# Locating a chosen maximum zone-centre phonon frequency without LO shift among crystals of space group R3m

We ask which of 10 crystals of space group R3m has a maximum zone-centre phonon frequency without LO shift of 293 cm⁻¹, within 9 cm⁻¹. We compute the maximum zone-centre phonon frequency without LO shift for one candidate at a time with PBE in VASP.

The table gives the volume per atom of the candidates, taken from earlier calculations.

```
candidate    volume per atom (Å³)
SrTiO3                      12.34
LiGaSe2                     24.13
AlCuSeS                     20.93
CaSnO2                      17.54
Mg2BeCd2Te5                 32.77
AlIn3Sb3As                  33.03
Al4As3P                     22.84
AlAgSeS                     24.14
ZnHgS2                      23.42
Sb7As                       30.96
```

The choice of candidates follows a trend in earlier results for crystals of space group R3m. There, a larger volume per atom mostly comes with a lower maximum zone-centre phonon frequency without LO shift. ZnHgS2 is calculated first. The result is 306 cm⁻¹. This exceeds the target. The next candidate has a larger volume per atom. We choose AlAgSeS, with 24.14 Å³, which yields 510 cm⁻¹. Contrary to the trend, AlAgSeS takes us further from the target. This shows that the volume per atom does not decide everything. We continue. Since the value is above the target, we try AlIn3Sb3As, with a larger volume per atom of 33.03 Å³. This gives 287 cm⁻¹. The target, 293 cm⁻¹, is thus met by this crystal. In total the search took three runs.